Search over biaxial strain in the (001) plane for the mean nearest-neighbour distance of AlGa3AsP3 (Cm)

The question was at which biaxial strain in the (001) plane the mean nearest-neighbour distance of AlGa3AsP3 (Cm) reached 2.383 Å, within 0.002 Å. It was answered with PBE+D3 calculations in CP2K 2026.2. Runs were available for 0, +1, +2 and +3 %, and only for these.

Starting at 0 %, the calculation returned 2.379 Å. It is known that stretching a crystal usually moves its atoms apart. With the value too low, +1 % was chosen next and gave 2.390 Å. The search ended without a setting within the tolerance. Settings 0 % and +1 %, which were neighbours, gave results on either side of 2.383 Å. 0 % came closest with 2.379 Å. Linear interpolation between them placed the target at about +0.4 %.